Goal: the biaxial strain in the (0001) plane where Ru3WO8 (R-3)'s mean nearest-neighbour distance comes to 1.987 Å, within 0.001 Å. Calculations are done with PBEsol in VASP. The available settings are 0, +0.8, +1.6 and +2.4 %, and no others.

The first run is at 0 %. It gives 1.969 Å. At this point the value is too low. The next setting follows from a known fact: stretching a crystal usually moves its atoms apart. So we take +0.8 %. This gives 1.979 Å. A linear estimate from the last two runs gives about +1.44 %. The closest setting we can use is +1.6 %. The result is 1.987 Å. That is close enough. The search took three runs.